## Worked exercise: searching crystals of space group P-4m2 for a given minimum direct gap

The task is to find, among 9 crystals of space group P-4m2, a crystal with a minimum direct gap of 1.134 eV, within 0.070 eV. The minimum direct gap is computed for one candidate after another, using PBE in GPAW. Earlier calculations give the volume per atom of each candidate. The table below lists these values.

```
candidate   volume per atom (Å³)
TiSi3C4                   11.230
Al2Ga2As3P                23.065
LaTaO4                    12.799
SiC3                       8.083
ScTaO4                    10.772
Zn2SeS                    21.807
YTaO4                     11.619
HfSiO4                    10.426
TaBiO4                    12.727
```

Among crystals of space group P-4m2, a larger volume per atom mostly goes with a smaller minimum direct gap. This is known from earlier results. It helps us choose the next candidate.

A first calculation for HfSiO4 yields a minimum direct gap of 2.405 eV.

The last result lies above the target. We pick Al2Ga2As3P, since its volume per atom of 23.065 Å³ is larger. Its result is 1.035 eV.

From the last two points, a straight line predicts a volume per atom of roughly 22.152 Å³. The nearest remaining crystal is Zn2SeS, with 21.807 Å³. It yields 1.500 eV.

The results so far, together with the rule that guided the search, place the wanted crystal at a volume per atom between 21.807 Å³ and 23.065 Å³. None of the untried candidates has a volume per atom in that range. The closest result was that of Al2Ga2As3P, at 1.035 eV. The search therefore ends here without a match.